This section follows a search through 14 crystals with the half-Heusler structure for a density of 6.629 g/cm³, with a tolerance of 0.400 g/cm³, where each candidate was calculated in turn with LDA in Quantum ESPRESSO 7.5.

The candidates are listed below together with their mean atomic mass, known in advance.

```
candidate  mean atomic mass (u)
PtIrSi                      138
HfCoBi                      149
ZrPdSn                      105
BaClF                        64
NbRuSb                      105
NbCoSi                       60
TiNiSi                       45
LiInSi                       50
TiNiSn                       75
NbCoSb                       91
MgCuSb                       70
VCoSn                        76
TiCoSb                       76
MgPtSb                      114
```

Earlier results for crystals with the half-Heusler structure show that those with a higher mean atomic mass mostly have a higher density, and this guided the choice of candidates. NbCoSb is taken first, and its density comes to 9.040 g/cm³. The value is too high, which points to a crystal with a lower mean atomic mass, and BaClF, whose mean atomic mass is 64 u, yields 4.212 g/cm³. As the result falls short of the target, VCoSn, with a higher mean atomic mass of 76 u, is calculated next and gives 8.296 g/cm³. The two most recent results, joined by a straight line, point to a mean atomic mass near 71 u, and MgCuSb, with 70 u the closest of those left, gives 6.165 g/cm³. Being too low, the result leads to TiNiSn, a candidate with a higher mean atomic mass of 75 u. Its calculation gives 7.626 g/cm³. After five runs, the search closes without finding the crystal. The rule that guided it, applied to the values obtained, calls for a mean atomic mass from 70 u to 75 u, but no remaining candidate has a mean atomic mass in that range. The closest value came from MgCuSb, which gave 6.165 g/cm³.